# Matching a set band gap within a group of crystals that contain oxygen

Calculations with LDA in Elk search 14 crystals that contain oxygen for a band gap of 3.1 eV, within 0.1 eV. One candidate is calculated at a time. Structure relaxation was done earlier, with HSE06.

The mean atomic mass of each candidate is already known. It is listed below.

```
candidate                  mean atomic mass (u)
LaCuO2 (R-3m)                                59
BaSnO3 (cubic perovskite)                    61
WO3 (ReO3 type)                              58
La2ScAlO6 (R-3)                              45
Ba2SnO4 (I4/mmm)                             65
ZrGe2SnO6 (P4/mmm)                           45
ZrSnO4 (I4_1/a)                              46
ZrO2 (P4_2/nmc)                              41
Ba2ZrSnO6 (Fm-3m)                            58
BaZrO3 (cubic perovskite)                    55
ZrSnPb2O6 (P4/mmm)                           72
NbAlPb2O6 (Fm-3m)                            63
BaO (NiAs type)                              77
MgSiO3 (R-3)                                 20
```

Earlier results for crystals that contain oxygen show that those with a higher mean atomic mass mostly have a smaller band gap. This trend guided the choice of candidates. The first candidate is ZrSnO4. Its band gap is 3.3 eV. This lies above the target. A higher mean atomic mass is needed. WO3 has 58 u and gives 0.5 eV. This falls short of the target. BaZrO3 is chosen next, since its mean atomic mass of 55 u is lower. The result is 3.1 eV. This is the crystal that was looked for. No further crystals were checked.